Among 10 crystals of four elements, we seek one with a maximum zone-centre phonon frequency without LO shift of 503.86 cm⁻¹ (within 30.00 cm⁻¹). Candidates are calculated singly, with PBE in VASP, until one meets this. For each candidate, the mean nearest-neighbour distance is already known from previous calculations. These values are collected below.

| candidate | mean nearest-neighbour distance (Å) |
|---|---|
| TiGe2SnO6 (R3m) | 1.96 |
| Cs2NaYCl6 (Fm-3m) | 2.90 |
| CuBiSeO (P4/nmm) | 2.44 |
| Ga2In3Sb4As (R3m) | 2.70 |
| TiAgRuW (P4mm) | 2.69 |
| Cd4Hg2Se5S (P3m1) | 2.66 |
| CsHgIBr2 (P4/mmm) | 3.14 |
| AlInBiAs (R3m) | 2.61 |
| ZrHfSi2O8 (I-4) | 1.75 |
| ZrSiN2O (Cc) | 1.74 |

Earlier results for crystals of four elements show that those with a larger mean nearest-neighbour distance mostly have a lower maximum zone-centre phonon frequency without LO shift. This guides the choice of the next candidate.

First, AlInBiAs is calculated, giving 327.27 cm⁻¹. That is too low, so the next candidate is a crystal with a smaller mean nearest-neighbour distance: CuBiSeO, whose mean nearest-neighbour distance is 2.44 Å. It gives 399.00 cm⁻¹. The result is below the target. We therefore move to a smaller mean nearest-neighbour distance and take TiGe2SnO6 (1.96 Å), which gives 745.62 cm⁻¹. The search ends here without a match. Judging by the results so far and the rule that guided the search, the crystal sought should have a mean nearest-neighbour distance between 1.96 Å and 2.44 Å, yet none of the candidates still untried falls in that range. The closest result was that of CuBiSeO, at 399.00 cm⁻¹.